# Search for the biaxial strain in the (010) plane that gives Lu2Si2O7 (C2/m) a target mean nearest-neighbour distance

At which biaxial strain in the (010) plane does Lu2Si2O7 (C2/m) have a mean nearest-neighbour distance of 1.745 Å? A deviation of up to 0.001 Å is accepted. The search uses PBEsol calculations run in VASP 6.6.1. Calculations can be performed at -1, 0, +1 and +2 % and at no other setting.

A first run at 0 % gives 1.739 Å.

Status: the value is too low. Known relation: stretching a crystal usually moves its atoms apart. Next setting: +1 %. Result: 1.742 Å.

A linear estimate from the last two runs gives about +2.0 %. The closest setting available is +2 %. The run there gives 1.745 Å.

The condition is fulfilled. No further runs are needed.